The goal was to find, among 12 crystals that contain zinc, a crystal with an effective electron mass of 0.076 mₑ, give or take 0.010 mₑ. Candidates were calculated one by one with PBEsol in VASP.

For each candidate, the minimum direct gap was known from previous calculations. These values are collected in the following table.

| candidate | structure | minimum direct gap (eV) |
|---|---|---|
| ZnPb4TeSe4 | P3m1 | 1.0 |
| ZnCdS2O8 | Amm2 | 3.7 |
| Y6ZnSiN8 | Pm | 1.2 |
| MgZn3Te4 | P-43m | 1.3 |
| Mg3Zn3Cd2Te8 | Cmm2 | 1.4 |
| Zn4AlInO7 | P6_3/mmc | 1.2 |
| Zn8TeSe7 | R3m | 0.4 |
| ZnBe3SeS3 | R3m | 2.6 |
| ZnSnS2 | Pm | 1.3 |
| ZnPb2Se3 | P3m1 | 1.3 |
| Mg2Zn3HgTe6 | P3m1 | 0.5 |
| Mg3Zn2O5 | Immm | 2.9 |

For crystals that contain zinc, earlier results suggested that a larger minimum direct gap usually meant a larger effective electron mass, so the search followed that lead.

The first candidate was ZnPb4TeSe4, with an effective electron mass of 0.217 mₑ.

Since the value was above the target, Zn8TeSe7 was tried next, with a smaller minimum direct gap of 0.4 eV. The result was 0.083 mₑ.

With that result, the search had found its crystal after two runs.